### Tuning the lattice parameter c of CaSi2 (R-3m) by pressure

This search looks for the pressure that brings the lattice parameter c of CaSi2 (R-3m) to 15.59 Å. A deviation of up to 0.02 Å is accepted. All runs use PBEsol in the unnamed code. Runs were possible only at the settings 0, 1, 2 and 4 GPa.

Run one is at 0 GPa, with a result of 15.67 Å. The result so far is too high. It is known that pressure usually shortens the lattice parameters. The next run therefore uses 1 GPa. It gives 15.58 Å.

This is close enough to the target value of 15.59 Å. The search therefore ends. An interpolation between the runs places an exact value of 15.59 Å near 0.89 GPa.